Finding the pressure at which CoPt (WC type) reaches a wanted Fermi velocity

Using SIESTA with vdW-DF-C09, we search for the pressure at which the Fermi velocity of CoPt (WC type) equals 3.660 ×10⁵ m/s, allowing 0.005 ×10⁵ m/s. We used structures previously relaxed at the PBEsol level. Runs can be performed at 0, 2, 4, 6 and 8 GPa, but not at any intermediate setting.

At 0 GPa, the first result is 3.622 ×10⁵ m/s. A value that is too low at an end setting leaves only one direction open. Moving that way, we try 4 GPa next and find 3.670 ×10⁵ m/s. With the target between the values at 0 GPa and 4 GPa, we run at 2 GPa and get 3.647 ×10⁵ m/s. We close the search with 4 GPa as the best setting, at 3.670 ×10⁵ m/s, though it is outside the tolerance. The target of 3.660 ×10⁵ m/s lies between the results for the neighbours 2 GPa and 4 GPa, and a straight line between them meets it at about 3.1 GPa.